Here the goal is a volume per atom of 12.988 Å³ for Cu2O (Pn-3m), to within 0.040 Å³, by adjusting the pressure. I did the calculations with PBE in Quantum ESPRESSO. Runs are only possible at 0, 2.5, 5 and 7.5 GPa, so I'll stick to those.

At 0 GPa the first calculation gives 13.211 Å³. So far the value is too high. We know that pressure lowers the volume per atom, so the next setting I tried was 2.5 GPa. It gave 12.976 Å³.

This is close enough to 12.988 Å³, so no further runs were needed. An interpolation between the runs puts the exact value of 12.988 Å³ at about 2.37 GPa.